At which pressure does the minimum direct gap of MgO (rock salt) come to 4.53 eV, within 0.02 eV? Runs with PBEsol in SIESTA were made to find out. The set of settings was fixed in advance at 0, 1.5, 3 and 6 GPa, so runs could be made at these values only.

At 6 GPa, the first run gave 4.78 eV.

After the first run at an extreme setting gave a value that was too high, the search was limited to settings on one side. The result for 3 GPa was 4.62 eV.

From the last two runs, a linear estimate pointed to about 1.3 GPa. At 1.5 GPa, the nearest setting available, the result was 4.53 eV.

With this the target was reached within the tolerance. The search took three runs in total.